# Finding the biaxial strain in the (0001) plane at which Al2O3 (R-3c) reaches a target volume per atom

At which biaxial strain in the (0001) plane does the volume per atom of Al2O3 (R-3c) reach 8.379 Å³, within 0.010 Å³? This section answers the question with r2SCAN calculations in VASP. Calculations are available only at -2.25, -1.5, -0.75 and 0 %.

Beginning at 0 %, the calculation returns 8.479 Å³. It is known that stretching a crystal usually gives it more volume. Given a result that is too high, the search continued with −1.5 %, which gave 8.287 Å³. From a linear estimate through the last two points, the target lies at about −0.78 %. The next run therefore uses −0.75 % and gives 8.383 Å³. The value falls within the tolerance, which ends the search after three runs.